This memo covers a search through 15 crystals of space group P3m1 that contain carbon for a formation energy of 0.5237 eV/atom, with a tolerance of 0.0500 eV/atom. I run r2SCAN calculations in GPAW on one candidate at a time.

Earlier calculations give the volume per atom for each candidate, as follows.

| candidate | volume per atom (Å³) |
|---|---|
| TaNbWC3 | 10.88 |
| TiNb2CN2 | 10.52 |
| SiSnPbC | 21.55 |
| Ru2Mo2CN3 | 10.39 |
| Ge4SnC | 21.08 |
| TiTaMoC3 | 10.55 |
| RuMoCN | 10.06 |
| Nb2Ge3Pb4C3 | 22.19 |
| Si7C | 17.72 |
| Si3Ge3PbC | 20.67 |
| HfTa2SiC4 | 13.61 |
| Si3Sn4C | 24.68 |
| Ge3Sn2C3 | 16.87 |
| V4GeSnC4 | 13.49 |
| Ge3Sn2Pb4C3 | 23.57 |

For crystals of space group P3m1 that contain carbon, earlier results link a larger volume per atom to a higher formation energy in most cases. That guided which candidate I took.

The first candidate is Nb2Ge3Pb4C3, with a formation energy of 0.6517 eV/atom. That is too high, so the next candidate should have a smaller volume per atom. I chose Ge4SnC, whose volume per atom is 21.08 Å³. It gives 0.5416 eV/atom. This is the crystal I was looking for, so the search ends here.